Among 12 crystals that contain silicon, a crystal with a refractive index of 3.1 ± 0.1 is sought. Candidates are calculated one after another using the unnamed code at the r2SCAN+D3(BJ)-ATM level.

For each candidate, the band gap has been obtained in earlier calculations. These values are listed here.

```
candidate  structure  band gap (eV)
Zn2SiGeP4        I-4           1.38
MgSiP2         I-42d           1.58
Mg2SiGeP4        I-4           1.70
Zn4SiSnO8      F-43m           2.08
Zr2SiGeO8      I-4m2           5.26
CdSiP2         I-42d           1.58
Hf2SiSnO8      I-4m2           4.23
Mg4SiSnO8      F-43m           4.01
SiO2              P1           6.55
MgCdSi2P4        I-4           1.70
TiSiO4         I-4m2           2.45
Si3GeO8           P1           5.78
```

For crystals that contain silicon, earlier results indicate that the refractive index is mostly lower where the band gap is larger. The candidates are chosen on this basis.

A first calculation for Mg4SiSnO8 gave a refractive index of 1.8. To bring the value up, the next pick had a smaller band gap. It was MgSiP2, whose band gap was 1.58 eV, and the result was 2.8. As the last result is too low, Zn2SiGeP4, with a smaller band gap (1.38 eV), was calculated next and gave 3.2. This crystal reproduces 3.1 within the tolerance and is therefore the one that was looked for.